Objective: find the share of Zn replaced by Mg at which the lattice parameter c of ZnO (wurtzite) reaches 5.2531 Å, within 0.0020 Å. Method: PBE calculations in the unnamed code. Calculations can be carried out for 0, 5.56, 12.5 and 25 % only, and at no other setting.

A first calculation at 0 % returns 5.2937 Å. The first run used an end setting of the range and the result was too high. Only settings on one side remain. The next run uses 5.56 %, which gives 5.2878 Å. Correct direction, insufficient step. Next: 12.5 %. Result: 5.2805 Å. The last step went in the right direction but not far enough. The next run is at 25 %, further on. It gives 5.2519 Å. This is within tolerance of the target, and the search ends. By interpolation between the runs, exactly 5.2531 Å corresponds to about 24.48 %.